The target is a Debye temperature of 331 K, within 4 K. The candidates are 12 crystals that contain antimony. Each run uses PET-OMat-S+D3(BJ) in UPET on one candidate.

The volume per atom of each candidate is known from earlier calculations. The table lists these values.

| candidate | volume per atom (Å³) |
|---|---|
| Ga2In2Sb2AsP (Pm) | 27.9 |
| Co2SbAsS2 (P2_1) | 15.0 |
| InAlSb2 (P-4m2) | 31.9 |
| Ti2GaPt2Sb (I-42d) | 18.4 |
| Al2Ga5InSb8 (Cm) | 29.7 |
| InBSbP (P3m1) | 21.6 |
| TaNbSb2 (Cc) | 20.8 |
| Mg2Ge2Sb3As (C2) | 29.3 |
| Mg3Sb2 (P-3m1) | 25.3 |
| GaIn2SbAs2 (Cm) | 28.6 |
| Ga5Sb2AsP2 (P1) | 23.8 |
| CaLiSb (P4/nmm) | 23.7 |

Among crystals that contain antimony, a larger volume per atom mostly goes with a lower Debye temperature. The search uses this to pick candidates.

1. Ga2In2Sb2AsP is calculated first. It gives 238 K.
2. The target is higher than this. A smaller volume per atom is needed. InBSbP, with 21.6 Å³, yields 330 K.

The tolerance is met. The search ends after two runs.